Calculations with PBE, performed in VASP, are used to determine the biaxial strain in the (001) plane at which In2O3 (Pbca) attains a volume per atom of 12.7 Å³, to within 0.1 Å³. The set of settings at which calculations were possible is limited to -3, -1.5, 0, +1.5 and +3 %.

At 0 %, the initial run yields 13.1 Å³.

The search has so far produced a value that is too high. As stretching a crystal usually gives it more volume, the next run is made at -1.5 %, which returns 12.9 Å³.

On a linear estimate from the last two points, the target should be reached at roughly -3.0 %. At -3 %, the nearest setting available, the calculation gives 12.7 Å³.

This value meets the target of 12.7 Å³ within the tolerance, so no further runs are required.